This search asks which of 15 crystals of four elements reaches a formation energy of -1.034 eV/atom, within 0.080 eV/atom. The formation energy is computed for a single candidate at each step, with LDA in SIESTA 5.4.2. We already have the mean atomic mass for all candidates, as listed below.

| candidate | structure | mean atomic mass (u) |
|---|---|---|
| Zn3Cu2Cl2O4 | I4/mmm | 41.6 |
| Zr4HfCN4 | R-3m | 61.1 |
| Sr3Ru2Br2O5 | I4/mmm | 58.7 |
| Al3GaIn4N8 | Pm | 45.1 |
| Si3Ge2SnC2 | R3m | 46.5 |
| CoPt3Si3Ge | Pm | 100.1 |
| Al5B2Sb2As5 | R3m | 55.3 |
| MgCdSn2O6 | R3 | 47.0 |
| Sc2TaNbO8 | Cm | 41.0 |
| AlAuTeS | R3m | 95.9 |
| GeBiSbS4 | R3m | 75.9 |
| AlAgHg2Te4 | I-42m | 130.8 |
| In2CuBiSe2 | I-4m2 | 110.0 |
| AlIn4As3P2 | R3m | 77.3 |
| Ti4PdPt3Si4 | P-43m | 83.0 |

Earlier results for crystals of four elements show that those with a higher mean atomic mass mostly have a higher formation energy. We use this to guide the choice.

We start with AlAgHg2Te4, whose formation energy comes out as -0.194 eV/atom.

With the result above the target, the next choice is In2CuBiSe2, which has a lower mean atomic mass of 110.0 u. Its result is -0.156 eV/atom.

Against expectation, In2CuBiSe2 ends up further from the target. The mean atomic mass is only part of the picture, and the search continues. We need to come down, so we try a lower mean atomic mass: AlAuTeS at 95.9 u, which gives -0.348 eV/atom.

The last two results, joined by a straight line, call for a mean atomic mass of about 45.5 u. We take Al3GaIn4N8, the nearest remaining match at 45.1 u, and get -0.921 eV/atom.

Too high. We move to Zn3Cu2Cl2O4, whose mean atomic mass is lower at 41.6 u, and get -0.994 eV/atom.

That meets the target of -1.034 eV/atom, and this crystal is the one we were after.